This study searches 10 crystals that contain lanthanum for a band gap of 4.2 eV within 0.2 eV. Each candidate is evaluated in turn with HSE06 as implemented in the unnamed code. All structures had been optimised with r2SCAN before the present calculations. Each candidate is listed below together with its mean atomic mass, which is known beforehand.

```
candidate,structure,mean atomic mass (u)
La2MgSiO6,R-3,42.6
SrLaFe2O5,P4/mmm,46.5
La2SbTe3,P4/nmm,130.4
LaAl2BiO6,R32,49.8
LaAs2,P2_1/c,96.3
LaRhSi,P2_13,90.0
KLaTiO4,P4/nmm,41.4
LaLuGa2O6,I-42m,54.9
La2BiTe,I4_1/amd,153.6
LaInO3,R-3c,60.3
```

Previous results for crystals that contain lanthanum reveal an inverse correlation: those with a higher mean atomic mass mostly exhibit a smaller band gap. This informs the order of evaluation. The search starts with LaRhSi, yielding 0.0 eV. Since the result lies below the target, the next candidate should have a lower mean atomic mass. The choice is KLaTiO4 (41.4 u), giving 4.1 eV. This crystal thus satisfies the target, and the search ends after two runs in total.